## Dependence of the volume per atom of SiO2 (P6_3/mmc) on the strain along [1-100] under uniaxial stress and search for a target value

Runs at different values of the strain along [1-100] under uniaxial stress were performed with non-SCC DFTB in DFTB+ in order to bring the volume per atom of SiO2 (P6_3/mmc) to 16.16 Å³, within 0.01 Å³. Only the settings -3, -2, -1 and 0 % could be sampled in the runs.

The search is started at 0 %, which yields 16.22 Å³. It is known that stretching a crystal usually gives it more volume. With the value so far too high, -1 % was therefore calculated next, giving 16.16 Å³. This is within the tolerance of the target, 16.16 Å³, and the search was ended after two runs.